# Finding the strain along [010] under uniaxial stress at which Co4Ni3Cu (Pmmm) reaches a target volume per atom

At which strain along [010] under uniaxial stress does the volume per atom of Co4Ni3Cu (Pmmm) reach 10.11 Å³, within 0.01 Å³? We answer this with LDA calculations in the unnamed code. The available settings are -3, -1.5, 0, +1.5 and +3 %. Runs at any other setting are not possible.

The first run, at +1.5 %, gives 10.21 Å³.

From physics we know that stretching a crystal usually gives it more volume. The current value is too high, so we move to -1.5 %. The result is 10.11 Å³.

The result lies within the tolerance of the target value. We stop.